We search 15 crystals of space group Cm for a volume per atom of 10.78 Å³. The tolerance is 0.80 Å³. Candidates are calculated one after the other with LDA in VASP 6.6.1.

The known mean atomic masses of the candidates are as follows.

```
candidate     mean atomic mass (u)
Zn5CdSe3S3                    64.4
ZnCd3O4                       58.3
Pt2TeSeS2                    110.1
TiW3Si5                       82.2
Fe2Co2NiPd                    65.8
Cs4Mg2SbAsI2                 103.1
TaWMoAs2P                    106.9
Hg7Te5Se2                    157.1
Mg6Te3SeS2                    56.0
Hg7Te5SeS                    153.8
Ge2Sb2Se3S2                   76.6
Al3In3SbP5                    58.5
ScAl2N3                       23.5
AlGa3AsPN2                    46.3
Y2HfSiO7                      45.1
```

For crystals of space group Cm, mean atomic mass and volume per atom mostly rise together in earlier results. A higher mean atomic mass therefore suggests a larger volume per atom.

1. A first calculation, for Al3In3SbP5, gives 23.66 Å³.
2. Since the value is too high, we try ScAl2N3. Its mean atomic mass of 23.5 u is lower. The result is 11.33 Å³.

This crystal is the one sought, and the search stops.